Finding the pressure that gives TaVS5 (I4mm) the wanted change in volume per atom

Question: at which pressure does TaVS5 (I4mm) reach a change in volume per atom of -7.512 %, to within 0.300 %? The answer comes from PBEsol calculations run in VASP 6.6.1. We only have calculations at 1, 2, 3 and 4 GPa, so those are the settings to choose from.

We start at 2 GPa, which gives -3.547 %.

This is too high. A single run can't tell us which way to move, so the next run is at 4 GPa, giving -7.315 %. That counts as a match for the target, and the search ends here after two runs.